ZrTi3O8 (C222): matching a target density through the biaxial strain in the (010) plane

Our goal was a density of 4.062 g/cm³, within 0.007 g/cm³, for ZrTi3O8 (C222). The question was which biaxial strain in the (010) plane gave this, and we found out by calculation with LDA+U in SIESTA 5.4.2. We restricted ourselves to -1.5, 0, +1.5 and +3 %, because no calculations could be carried out at any other setting.

We started at 0 % and got 4.162 g/cm³.

We were too high at this stage. Since stretching a crystal usually lowers its density, we moved to +3 %, on the side that should correct this. That run gave 4.064 g/cm³. The value lay within the tolerance, and the search was complete after two runs.